### Pressure required for a given minimum direct gap in SnPbO3 (cubic perovskite)

The pressure giving a minimum direct gap of 3.326 eV ± 0.009 eV for SnPbO3 (cubic perovskite) is sought. Runs are made with r2SCAN in the unnamed plane-wave code. Calculations can be carried out at 0, 2.5, 5 and 7.5 GPa and at no other settings.

Starting at 7.5 GPa, a value of 3.515 eV is found. With the first value too high and the first setting already at the edge of the range, all remaining candidates lie on one side. The run at 2.5 GPa followed, giving 3.507 eV.

The last step went the right way but not far enough, so 0 GPa is tried next. It gives 3.330 eV. This meets the target of 3.326 eV within the tolerance. No further runs were made.